We want the density of GaInO3 (R3c) to come to 6.883 g/cm³, within 0.009 g/cm³, by changing the strain along [0001] under uniaxial stress. Calculations with PBEsol in Quantum ESPRESSO show when it does. Only the settings 0, +1.5, +3 and +4.5 % are available for runs.

Start with 0 %: the result is 7.005 g/cm³. The value is too high. Since stretching a crystal usually lowers its density, the next setting to try is +1.5 %, which gives 6.946 g/cm³. From the last two runs, a linear estimate puts the target at about +3.1 %. At +3 %, the nearest available setting, the result is 6.887 g/cm³. That is close enough to 6.883 g/cm³, so we stop.